The question here is at which strain along [100] under uniaxial stress the band gap of Ge4TeSe2S (Pm) reaches 0.613 eV, within 0.007 eV. I answer it with calculations using rev-vdW-DF2 in VASP. The setup allows runs at -1.5, -0.75, 0, +0.75 and +1.5 %, with no settings in between or beyond these.

First run: at +0.75 %, the value is 0.646 eV. Too high so far. Since a single run gives no direction, a second one follows at -0.75 %, with 0.581 eV. The straight line through the two latest points crosses the target at roughly -0.01 %. At 0 %, the nearest setting, the value is 0.609 eV. The result is within the tolerance, so no further runs are needed. The search took three runs in total.